For Ga2AsP (R3m), we vary the strain along [0001] under uniaxial stress and calculate the band gap with HSE06@PBE in GPAW until it meets 1.17 eV, within 0.02 eV. A relaxation with PBE precedes these calculations and supplies the crystal structures. Only the settings -1.5, 0, +1.5 and +3 % are available for runs.

The first run, at 0 %, gives 1.47 eV. Too high, and with only one run the right direction is unclear, so we probe -1.5 %, which returns 1.52 eV.

Reversing the direction, we try +1.5 % and get 1.35 eV. We keep the direction and extend the step to +3 %. The result is 1.18 eV. With the result inside the tolerance around the target of 1.17 eV, the search finishes after four runs.